Which of 11 crystals that contain antimony has a minimum direct gap of 0.455 eV, within 0.090 eV? The minimum direct gap is calculated one candidate at a time with PBE in GPAW 26.7.0. Before these calculations, all structures had been relaxed with LDA.

For each candidate, the mean atomic mass is known in advance. The values are:

```
candidate            mean atomic mass (u)
Ba6Na2BiSbO12 (R-3)                 63.30
Al6Sb2As3P (Pmm2)                   55.10
Al3Sb2As (Imm2)                     66.56
Al3SbAsP (P3m1)                     51.43
GaBSbAs (R3m)                       69.30
Cs2Hg2Sb2SeS5 (Cm)                  95.82
Na3TaSb2O9 (P-3m1)                  42.50
GaSb (wurtzite)                     95.74
Ga2SbAs (P-4m2)                     84.03
Cs2Cd2Sb2SeS5 (Cm)                  81.12
Bi5SbTe5Se4 (Cm)                   141.37
```

Earlier results for crystals that contain antimony show that those with a higher mean atomic mass mostly have a smaller minimum direct gap. This guides the choice.

The first candidate is Ba6Na2BiSbO12. Its minimum direct gap comes out at 2.542 eV. Too high. Next is Bi5SbTe5Se4, whose mean atomic mass is higher at 141.37 u. The result is 0.166 eV. Too low. Next is Cs2Hg2Sb2SeS5, whose mean atomic mass is lower at 95.82 u. The result is 1.412 eV. The search ends without a match. Based on the results so far and the search rule, the wanted crystal should have a mean atomic mass between 95.82 u and 141.37 u. No untried candidate falls in that range. The closest result was for Bi5SbTe5Se4, at 0.166 eV.